## Solution: choosing the biaxial strain in the (11-20) plane that gives Mg2ZnCdO4 (P3m1) its wanted minimum direct gap

Question: which biaxial strain in the (11-20) plane gives Mg2ZnCdO4 (P3m1) a minimum direct gap of 0.65 eV, within 0.01 eV? It is answered by runs with PBE in VASP. At settings other than 0, +1.2, +2.4 and +3.6 %, no runs are possible.

To begin, 0 % is tried, giving 0.80 eV. Result of the first run: too high, at an extreme setting. That leaves the settings on one side only. Next: +2.4 %, which gives 0.70 eV. A straight line through the last two runs reaches the target at about +3.6 %. The nearest available setting is +3.6 %, which gives 0.65 eV. That result is close enough to the target of 0.65 eV, and the search stops after three runs.